A search by maximum zone-centre phonon frequency without LO shift among crystals of space group P4/mmm that contain zinc

This search goes through 12 crystals of space group P4/mmm that contain zinc to find a maximum zone-centre phonon frequency without LO shift of 154 cm⁻¹, within 9 cm⁻¹. We calculate the maximum zone-centre phonon frequency without LO shift with PBE in GPAW 26.7.0 for one crystal at a time. Each candidate comes with a known mean atomic mass, as listed below:

```
candidate  mean atomic mass (u)
Mn3Zn2Al                   53.8
Zn2CdNi                    75.5
Ba3ZnP2S                   81.6
ZnNi                       62.0
Zn2CoAg                    74.4
ZnPt                      130.2
BaHfZn2                   111.6
Zn2GaNi3                   62.8
Zn2NiHg                    97.5
ZnCuO2                     40.2
Y2ZnRh                     86.5
VZn2Al                     52.2
```

Earlier results for crystals of space group P4/mmm that contain zinc show that those with a higher mean atomic mass mostly have a lower maximum zone-centre phonon frequency without LO shift, and this guides the choice of the next candidate.

1. The first candidate, Zn2CdNi, gives 201 cm⁻¹.
2. Since the value is too high, we choose Y2ZnRh, with a higher mean atomic mass of 86.5 u. The calculation gives 179 cm⁻¹.
3. A straight line through the last two results puts the target at a mean atomic mass of about 99.0 u. Among the crystals left, Zn2NiHg comes nearest with 97.5 u, and it gives 199 cm⁻¹.
4. Against the rule of thumb, Zn2NiHg takes us further from the target. The mean atomic mass does not decide the outcome alone. Since the value is too high, we choose BaHfZn2, with a higher mean atomic mass of 111.6 u. The calculation gives 149 cm⁻¹.

This crystal is therefore the one the search looks for.